Among 13 crystals that contain calcium, the aim is one with a band gap of 3.2 eV, give or take 0.2 eV. The band gap is calculated with r2SCAN in GPAW 26.7.0 for one candidate after another. The mean atomic mass of every candidate is already known and is listed below.

```
candidate,structure,mean atomic mass (u)
SrCaZrHfO6,F-43m,49.34
SrCaHfNbO6,F-43m,49.51
CaInGe,P-62m,75.84
SrCaZr2O6,Imm2,40.61
CsCaH3,cubic perovskite,35.20
Ca3Hf3Pb2C2,P-4m2,109.41
SrCaAsBr,P4/mmm,70.63
Ba3CaRu2S9,P-3m1,62.85
CaO,rock salt,28.04
Na3CaLuSe4,P-43m,66.66
CaLiGaAs2,P3m1,53.32
CaTi2O5,Cmcm,26.98
Sr2CaAsBr3,P4/mmm,75.71
```

Previous results offer a hint for crystals that contain calcium: where the mean atomic mass is higher, the band gap is mostly smaller.

To begin, CaLiGaAs2 is calculated. Its band gap is 0.0 eV. To bring the value up, a crystal with a lower mean atomic mass is chosen: CaTi2O5, at 26.98 u. It gives 3.3 eV. That matches the target of 3.2 eV, so this crystal is the one sought.